Finding the biaxial strain in the (001) plane that gives HfTiCN (P4/mmm) a chosen minimum optical phonon frequency

For HfTiCN (P4/mmm), we search for the biaxial strain in the (001) plane that gives a minimum optical phonon frequency of 227.97 cm⁻¹ within 0.60 cm⁻¹. The calculations use PBEsol in VASP. The available settings are -2, -1, 0, +1 and +2 %, and no others.

A first calculation at +2 % gives 218.25 cm⁻¹. A first result below the target at the outermost setting leaves only one direction open. The search therefore turns to +1 % and finds 222.31 cm⁻¹. Drawing a straight line through the last two results, we expect the target at about -0.4 %. The nearest setting, 0 %, yields 225.70 cm⁻¹. A straight line through the last two runs reaches the target at about -0.7 %. The nearest available setting is -1 %, and it gives 228.21 cm⁻¹. This is close enough to the target of 227.97 cm⁻¹, which ends the search after four runs.